### Tuning the density of ZrHfTiN3 (P3m1) by biaxial strain in the (0001) plane

The target was a density of 9.07 g/cm³ for ZrHfTiN3 (P3m1), with a tolerance of 0.03 g/cm³, and the setting to find was the biaxial strain in the (0001) plane. All runs used PET-MAD-S 1.6 in UPET. I was limited to runs at -3, -1.5, 0, +1.5 and +3 %, so no intermediate settings were tried.

My first run was at 0 %. It gave 8.93 g/cm³. With the result too low, I used the fact that stretching a crystal usually lowers its density to pick the side of the next step. -1.5 % gave 9.09 g/cm³. With that run inside the tolerance, the search was complete after two runs. If one interpolates between the runs, 9.07 g/cm³ exactly would fall at about -1.31 %.